Question: which of the 9 crystals that contain nitrogen has a minimum direct gap of 0.504 eV, within 0.100 eV? The minimum direct gap is calculated with vdW-DF-C09 in SIESTA, one candidate at a time. The table gives the known mean atomic mass of each candidate.

| candidate | structure | mean atomic mass (u) |
|---|---|---|
| BN | NiAs type | 12.41 |
| Si3N4 | I-43d | 20.04 |
| AlN | wurtzite | 20.49 |
| Al2GaInN4 | Pmm2 | 36.82 |
| Al2GaB3N6 | Cm | 20.01 |
| Ge3Sn3N8 | R3 | 49.01 |
| MgSiN2 | P3m1 | 20.10 |
| AlB3PN3 | Cm | 16.55 |
| HfGe5N8 | Pm | 46.69 |

Trend for crystals that contain nitrogen from earlier results: higher mean atomic mass, mostly smaller minimum direct gap. The candidates are chosen accordingly.

Starting with Al2GaB3N6, the minimum direct gap comes out as 2.121 eV.

Above the target, so the choice moves to a higher mean atomic mass. Al2GaInN4 (36.82 u) gives 0.541 eV.

The target is 0.504 eV, and this crystal meets it. Total: two runs.